# Finding the biaxial strain in the (001) plane that gives CsScCl4 (P4_2/nmc) the volume per atom we want

We run Quantum ESPRESSO 7.5 with PBEsol on CsScCl4 (P4_2/nmc) and change the biaxial strain in the (001) plane until the volume per atom lands on 38.61 Å³, within 0.10 Å³. The runs are limited to -2, -1, 0, +1 and +2 %, and nothing in between.

Running first at 0 %, we get 37.25 Å³. Right now we are too low. Here the physics helps: stretching a crystal usually gives it more volume. That points us to +1 %, which gives 37.94 Å³. A straight line through the last two runs hits the target at about +2.0 %. The nearest setting we can use is +2 %, and it gives 38.62 Å³. Close enough: the result sits within the tolerance, so the search ends here.